Calculations with PBE in VASP are used to establish the biaxial strain in the (001) plane that gives YScGa4N6 (Cm) a density of 5.24 g/cm³, to within 0.01 g/cm³. Only the settings -2.4, -1.2, 0, +1.2 and +2.4 % can be used for runs.

A first calculation is made at +2.4 %, with the result 5.12 g/cm³.

A value that is too low has been obtained up to this point. Given that stretching a crystal usually lowers its density, the next run is made at 0 %. The result is 5.24 g/cm³.

The target of 5.24 g/cm³ is thus reached within the tolerance, and the search ends here.